Our task is to find, among 12 films with (001) faces, a crystal whose ionisation energy equals 5.00 eV within 0.10 eV. Calculations with r2SCAN in VASP 6.6.1 are carried out for one candidate at a time. The table below lists the mean nearest-neighbour distance of the candidates, as obtained in earlier calculations.

```
candidate     crystal structure                    film  mean nearest-neighbour distance (Å)
ZnF2(001)                rutile                   6.3 Å                                 1.92
YAsO4(001)               I4_1/a                  11.1 Å                                 1.80
MgO(001)              rock salt                   6.2 Å                                 2.09
AgO(001)                 P2_1/c                  10.7 Å                                 2.04
PbS(001)              rock salt                  18.0 Å                                 2.76
Ba2HfO4(001)             I4/mmm                   6.7 Å                                 2.30
AlN(001)                      –  8 Å, Al at the surface                                 2.01
GaAs(001)                  Pa-3                  10.4 Å                                 2.40
Y2HfO5(001)                Cmcm                  10.8 Å                                 2.09
BaWO4(001)               I4_1/a                  12.5 Å                                 1.95
Ag2Te(001)               P2_1/c                  15.2 Å                                 2.81
YVO4(001)                I4_1/a                  11.1 Å                                 1.82
```

The choice is guided by a tendency seen in earlier results for films with (001) faces: a larger mean nearest-neighbour distance mostly goes with a lower ionisation energy.

For ZnF2(001), the first candidate, the ionisation energy is found to be 8.26 eV.

This is too high, so a crystal with a larger mean nearest-neighbour distance is taken next: PbS(001), with a mean nearest-neighbour distance of 2.76 Å. It gives 4.58 eV.

Since the value is too low, the next candidate should have a smaller mean nearest-neighbour distance. We choose GaAs(001) (2.40 Å), which gives 5.03 eV.

This meets the requirement, and the search is complete after three runs.